Finding the biaxial strain in the (100) plane that gives Si7Ge (Amm2) the wanted in-plane stress

This search concerns Si7Ge (Amm2). We want the biaxial strain in the (100) plane at which its in-plane stress is 1.86 GPa, within 0.20 GPa. All runs use PET-MAD-S 1.6 in UPET 0.3.1. Only the settings -1, -0.5, +0.5 and +1 % can be used for the runs.

We start at +0.5 %. The result is 0.93 GPa.

So far the result is too low. We use a known fact here: more stretching needs more tensile stress. This points to +1 %, which gives 1.82 GPa. This is close enough to 1.86 GPa. We stop after two runs.